**Density across crystals of space group P4mm that contain oxygen: a targeted search**

Aim: to find which of 12 crystals of space group P4mm that contain oxygen has a density of 4.013 g/cm³, within 0.200 g/cm³. The density is calculated with PET-MAD-S 1.6 in UPET, one candidate at a time. Known mean atomic mass of the candidates:

```
candidate  mean atomic mass (u)
MoTeO6                     39.9
ReMoO6                     47.3
ZrTiSn2O6                  47.3
HfPbO3                     86.7
Mg2ZnHgO4                  47.3
TiSnPb2O6                  67.7
MoSe3O12                   32.8
BaTiO3                     46.6
TiGeO3                     33.7
Ba2ZrTiO6                  51.0
WMoO6                      47.0
W2SO5                      60.0
```

Among crystals of space group P4mm that contain oxygen, earlier calculations indicate that a higher mean atomic mass usually goes with a higher density, and the search is guided accordingly.

The calculation of MoTeO6, as first candidate, yields 4.837 g/cm³. Above target. Next: MoSe3O12, lower mean atomic mass (32.8 u). Result: 3.917 g/cm³. This is the crystal that was sought, and the search ends.